The volume per atom of Ta2N (P-31m) depends on the biaxial strain in the (0001) plane. The setting at which it reaches 13.539 Å³, within 0.020 Å³, is located here by calculations with PET-OMat-S in UPET 0.3.1. The available settings are restricted to -1.5, -0.75, 0, +0.75 and +1.5 %, and no intermediate values can be computed.

The first run, at -1.5 %, gives 13.286 Å³.

The next run uses 0 % and gives 13.485 Å³. This setting was chosen because the value so far was too low, and stretching a crystal usually gives it more volume.

On a linear estimate from the preceding two runs, the target should be met near +0.41 %. The next run is at +0.75 %, the nearest setting available, and gives 13.581 Å³.

For the neighbouring settings 0 % and +0.75 %, the results lie on either side of the target of 13.539 Å³. Neither is close enough to it. A linear estimate puts the target at about +0.42 %, and the closest of the available settings is +0.75 %, which gives 13.581 Å³.